The task is to find, among 10 crystals that contain iron, one with a formation energy of 0.29 eV/atom, give or take 0.07 eV/atom. Each candidate is calculated in turn with PBEsol in SIESTA.

Before any calculation, the mean atomic mass of every candidate is at hand:

| candidate | mean atomic mass (u) |
|---|---|
| FeNiF4 (Cmmm) | 31.75 |
| Fe2RuBiO6 (R3) | 51.77 |
| Fe3NiAs2 (Pmn2_1) | 62.68 |
| Fe3NiP2 (Pmn2_1) | 48.03 |
| RbScFeN2 (P-4m2) | 42.86 |
| FeCoNiPt (Cm) | 92.14 |
| MnFeSb2O6 (R3) | 45.03 |
| FeCu2Mo (Pmmm) | 69.72 |
| FePt3B4 (Cm) | 85.54 |
| Ba2TaFeO6 (Fm-3m) | 60.74 |

For crystals that contain iron, the mean atomic mass and the formation energy tend to rise together. Earlier results show that a higher mean atomic mass mostly means a higher formation energy. The search follows that hint.

The first candidate is RbScFeN2. Its formation energy comes out at −0.74 eV/atom.

The result falls short. We turn to a crystal with a higher mean atomic mass: Fe3NiAs2, at 62.68 u. Its result is −0.08 eV/atom.

By a linear estimate, the target sits at a mean atomic mass of about 73.79 u. The best match left is FeCu2Mo, whose mean atomic mass is 69.72 u. The calculation gives 0.27 eV/atom.

This crystal matches 0.29 eV/atom closely enough. The search is over.